Which biaxial strain in the (110) plane gives LaRu2P2 (I4/mmm) the in-plane stress we want

At what biaxial strain in the (110) plane does the in-plane stress of LaRu2P2 (I4/mmm) come to -3.14 GPa (within 0.70 GPa)? To find out, we ran r2SCAN calculations in VASP 6.6.1. The available settings are -2.4, -1.2, +1.2 and +2.4 %, and no others can be run.

Starting at +1.2 %, we get 3.18 GPa.
So far the result is too high. The physics helps here: more stretching needs more tensile stress. Following that, we go to -1.2 %, which gives -3.60 GPa.
That lands within the tolerance, so we are done after two runs.